For Zr2Hf2NbN5 (I4/mmm), which pressure gives a mean nearest-neighbour distance of 2.212 Å? A result within 0.001 Å counts. We find out with PET-OMAD-S in UPET 0.3.1. Pick from 0, 2.5, 5 and 10 GPa. Those are the only settings we can run.

The first try is at 0 GPa, and it gives 2.225 Å. The last value was too high. Since pressure usually brings the atoms closer together, the right move is toward 5 GPa. The result there is 2.212 Å. The search ends here, after two runs, since this result meets the target within the tolerance.